Sought: one of 15 crystals of space group P4/nmm with a density of 3.76 g/cm³, within 0.20 g/cm³. Candidates are calculated one at a time with PBE in the unnamed plane-wave code. Each candidate is listed with its known mean atomic mass:

\begin{tabular}{lr}
\hline
candidate & mean atomic mass (u) \\
\hline
SrTaO2 & 75.14 \\
Mg2O & 21.54 \\
SiN & 21.05 \\
SiF2 & 22.03 \\
BaMgSbF & 75.60 \\
BiAsS & 105.32 \\
InCuO & 64.79 \\
BaMgPF & 52.90 \\
KGe2 & 61.45 \\
Ga2As & 71.46 \\
BaMgAsF & 63.89 \\
Cu2Re & 104.43 \\
Li2W & 65.91 \\
MgCd2Se & 82.02 \\
Cr2C & 38.67 \\
\hline
\end{tabular}

Within crystals of space group P4/nmm, earlier results show mean atomic mass and density mostly rising together, a higher mean atomic mass with a higher density. This guides the search.

1. For Ga2As, the first candidate, the density is 5.98 g/cm³.
2. The value lies above the target, so BaMgPF is chosen for its lower mean atomic mass, 52.90 u. It yields 3.91 g/cm³.

This meets the target within the tolerance, so the search ends here with this crystal.